### The pressure at which TaVO5 (P2/m) reaches a target mean nearest-neighbour distance

We search for the pressure that sets the mean nearest-neighbour distance of TaVO5 (P2/m) to 1.799 Å within 0.001 Å. Each run uses PBEsol in VASP 6.6.1. Calculations are available only at 0, 5, 10 and 15 GPa.

The initial setting is 10 GPa. It yields 1.807 Å.

The current result is too high. It is known that pressure usually brings the atoms closer together. This points to 15 GPa, which yields 1.799 Å. This agrees with the target within the tolerance, and the search ends.